### Which of the crystals of space group R3m has the wanted minimum direct gap

We now ask which of 10 crystals of space group R3m has a minimum direct gap of 0.245 eV, within 0.050 eV. The minimum direct gap is calculated with optB88-vdW in VASP 6.6.1, one candidate at a time.

Before starting, it helps to recall the volume per atom of the candidates, known from earlier calculations:

```
candidate  volume per atom (Å³)
AlInAs2                   26.30
GeSiC2                    11.95
SnBiSbTe4                 34.12
Si3Ge                     21.12
InBN2                     10.73
Ga2AsP                    22.18
B2SbAs                    16.30
MoO2                      11.42
WTeS                      21.96
Ga2TeSe                   28.32
```

Among crystals of space group R3m, a larger volume per atom has mostly gone together with a smaller minimum direct gap in earlier results. This helps us decide which candidate to try next. We begin with Ga2AsP, which gives 0.615 eV. The result is above the target. We therefore choose a candidate with a larger volume per atom, namely AlInAs2 at 26.30 Å³, and obtain 0.273 eV. Since this falls within the tolerance, this crystal is the answer, found after two runs.